A search among crystals of three elements for a wanted volume per atom

Calculations with HSE06 in the unnamed code are used to search 11 crystals of three elements. The target is a volume per atom of 29.8 Å³, with a tolerance of 0.5 Å³. One candidate is calculated at a time.

The mean atomic mass requires no new calculation. The table shows it for every candidate.

```
candidate        mean atomic mass (u)
CdGeAs2 (I-42d)                    84
Al3As2N (P3m1)                     41
Al4SbP3 (P-4m2)                    40
AgRuSe2 (I-42d)                    92
ZrTiN2 (P4/mmm)                    42
Cs2SnI6 (Fm-3m)                   127
GaBAs2 (I-42d)                     58
Ga2AsP (P4/mmm)                    61
Ga4Sb3N (Pm)                       82
MgHgSe2 (P-4m2)                    96
Al2InAs3 (Imm2)                    66
```

Earlier results for crystals of three elements show a pattern. Those with a higher mean atomic mass mostly have a larger volume per atom. This guides the choice of candidates.

First, Ga2AsP is calculated. Its volume per atom is 17.9 Å³. Too low. We move to a higher mean atomic mass and select AgRuSe2, with 92 u. There the value is 23.5 Å³. A straight line through the two latest results suggests a mean atomic mass of about 127 u. Since Cs2SnI6 lies nearest, at 127 u, it is calculated next. The value is 46.1 Å³. Drawing a straight line through the last two points, we expect the target at a mean atomic mass of roughly 102 u. We take MgHgSe2 (96 u), the nearest remaining. The result is 27.8 Å³. This search closes without a result after four runs. Its guiding rule and the values found so far point to a mean atomic mass above 96 u and below 127 u. No candidate left untried lies in that window. The best approach was 27.8 Å³, for MgHgSe2.